For BN (P-6m2), I need the biaxial strain in the (0001) plane that brings the minimum direct gap to 4.18 eV, within 0.03 eV. The runs use rev-vdW-DF2 in Quantum ESPRESSO. The available settings are -3, -1.5, 0, +1.5 and +3 %, and nothing in between.

The first run, at 0 %, gives 4.45 eV. That is above the target. I cannot yet tell the direction, so I run +3 % as well. Result: 4.20 eV. Done. +3 % gives 4.20 eV, close enough to 4.18 eV.